Which pressure gives HfSnO4 (P4/mmm) the lattice parameter c I wanted

Here the goal is a lattice parameter c of 5.0358 Å for HfSnO4 (P4/mmm), to within 0.0040 Å, by adjusting the pressure. I did the calculations with PET-OMat-S+D3(BJ) in UPET. Runs are only possible at 0, 4, 8 and 12 GPa, so I'll stick to those.

My first run was at 4 GPa, which gives 5.0639 Å. At this point the value is too high. Since pressure usually shortens the lattice parameters, I moved to 8 GPa, which gave 5.0374 Å. Since this is within the tolerance, I ended the search here.